**Finding the pressure that gives Al3B5N8 (Pmm2) the wanted band gap**

We look for the pressure that brings the band gap of Al3B5N8 (Pmm2) to 2.825 eV, to within 0.010 eV, calculating with rev-vdW-DF2 in VASP 6.6.1. The settings available for the runs were 0, 1, 2 and 3 GPa, and no others.

At 0 GPa, the first calculation gives 2.624 eV. Because the starting setting was already at the edge of the range, a result that is too low leaves the search with only one direction to move in. Trying 1 GPa next gives 2.717 eV. A linear estimate from the last two runs puts the target near 2.2 GPa, so we run at 2 GPa, the closest setting available, and get 2.799 eV. That moved in the right direction, though not far enough. The next run is further on, at 3 GPa, with 2.873 eV. The search ends without a match. The target of 2.825 eV falls between the results for the neighbouring settings 2 GPa and 3 GPa, but both miss it by more than the tolerance. Of the two, 2 GPa comes closest with 2.799 eV, and a straight line between them meets the target at about 2.4 GPa.